Using PBE+D3 in SIESTA 5.4.2, I looked for the thickness of a film with (110) faces at which the mean nearest-neighbour distance of CsF (rock salt) equals 2.73 Å to within 0.01 Å. I could only run the calculations at 4.3, 8.5, 12.8 and 17.1 Å, so the answer has to come from those settings.

I started at 8.5 Å and got 2.83 Å. That is too high, and one run does not tell me which way to go, so I tried 17.1 Å next. It gives 2.91 Å. That step went the wrong way, so I tried 4.3 Å, on the other side. It gives 2.74 Å. Since this is within the tolerance, there was no need for another run.